**Locating the share of Ge replaced by C at which Si3Ge (R3m) attains a required mean nearest-neighbour distance**

We sought the share of Ge replaced by C at which the mean nearest-neighbour distance of Si3Ge (R3m) reaches 2.1461 Å, within 0.0200 Å, using PBEsol calculations in VASP 6.6.1. Runs are available at 0, 25, 50, 75 and 100 % and at no other settings.

The initial setting of 100 % results in 2.0411 Å. Since the first run was made at an extreme setting and the value obtained was too low, the remaining settings all lie on one side. Of these, 75 % is the next, and it gives 2.1083 Å. From the last two runs, a linear estimate puts the target at approximately 61 %. At 50 %, the closest available setting, the value is 2.1572 Å. This meets the target within the tolerance, and the search is therefore complete.